**Minimum direct gap screening of crystals that contain calcium**

We search 11 crystals that contain calcium for a minimum direct gap of 4.367 eV within 0.100 eV, running HSE06@PBE in GPAW on one candidate after another. The crystal structures come from an earlier relaxation with LDA.

The following table gives the mean atomic mass of every candidate.

```
candidate                  mean atomic mass (u)
BaCa2Bi2 (P-3m1)                          127.1
CaZnSeS (P3m1)                             54.1
CaClF (P4/nmm)                             31.5
BaCaZr2O6 (Amm2)                           45.6
SrCaHf2O6 (P4/mmm)                         58.1
CaSnO3 (cubic perovskite)                  41.4
CaSnO3 (R3m)                               41.4
BaCaSn2O6 (P4/mmm)                         51.1
SrCaZr2O6 (P4/mmm)                         40.6
SrCaO2 (R-3m)                              39.9
CaZrO3 (Pnma)                              35.9
```

For crystals that contain calcium, earlier results link a higher mean atomic mass to a smaller minimum direct gap in most cases, and the search follows this trend. The first candidate is CaZnSeS, with a minimum direct gap of 2.922 eV. Too low. The next choice is CaClF, with a lower mean atomic mass of 31.5 u, and it returns 7.269 eV. The straight line through the two latest results hits the target near a mean atomic mass of 46.6 u. BaCaZr2O6, at 45.6 u, is the nearest remaining choice and returns 5.647 eV. Too high. The next choice is BaCaSn2O6, with a higher mean atomic mass of 51.1 u, and it returns 4.325 eV. This crystal satisfies the target of 4.367 eV within the tolerance, and the search closes after four runs.